Finding the thickness of a film with (11-20) faces at which GaAlAs2 (P3m1) reaches a wanted band gap

Using GPAW with PBEsol, we search for the thickness of a film with (11-20) faces at which the band gap of GaAlAs2 (P3m1) equals 1.11 eV, allowing 0.02 eV. Runs can be performed at 4, 8, 12 and 16 Å, but not at any intermediate setting.

The first calculation, at 4 Å, yields 1.88 eV. Starting from an extreme setting, the first result came out too high. This leaves the settings on one side only, and the next run, with 12 Å, yields 1.12 eV. This lies within the tolerance, which completes the search.